## Choosing the strain along [1-100] under uniaxial stress that gives HfTa2MoC4 (R3m) a target mean nearest-neighbour distance

We want the strain along [1-100] under uniaxial stress that brings the mean nearest-neighbour distance of HfTa2MoC4 (R3m) to 2.1967 Å, with a tolerance of 0.0020 Å. To find it, we run calculations with r2SCAN in VASP at several settings. For this exercise, a calculation can be done at -3, -1.5, 0, +1.5 and +3 %, but not in between or beyond these values.

Our first try is at +1.5 %, and it comes out at 2.2280 Å. With the result too high, we use a piece of physics: stretching a crystal usually moves its atoms apart. That puts the next setting at 0 %, and the calculation gives 2.2270 Å. Since the last change went the right way but not far enough, the next setting is −3 %. It gives 2.1973 Å. The result falls within the tolerance, so the search is finished after three runs.